**Finding the biaxial strain in the (001) plane that gives TiTa3Nb2C3 (Cm) a chosen density of states near the Fermi level**

Calculations with PBEsol in VASP 6.6.1 determine the biaxial strain in the (001) plane that brings the density of states near the Fermi level of TiTa3Nb2C3 (Cm) to 0.356 states/eV per atom within 0.010 states/eV per atom. Of all settings, only -1, 0, +1 and +2 % can be used for runs.

Starting at +2 %, the result is 0.468 states/eV per atom. The first run used the extreme setting, and its value was too high, so only settings on one side remain. Next is 0 %, giving 0.325 states/eV per atom. The target lies between the results at 0 % and +2 %, so next +1 %: 0.381 states/eV per atom. The target 0.356 states/eV per atom lies between the results for 0 % and +1 %, yet both miss the tolerance. The nearest is +1 %, at 0.381 states/eV per atom. Interpolating linearly gives roughly +0.6 %.